The aim is to find the strain along [0001] under uniaxial stress at which MgCd5Te3Se3 (P3m1) has a transverse strain of 0.14 %, within 0.03 %. Method: PBEsol in VASP. Runs are possible only at the following settings: -1, -0.5, +0.5 and +1 %.

The first run, at -1 %, gives 0.31 %.

The value so far is too high. Since a crystal that is stretched in one direction usually shrinks across it, the next setting is -0.5 %. It gives 0.15 %.

This is within the tolerance of the target, so the search ends.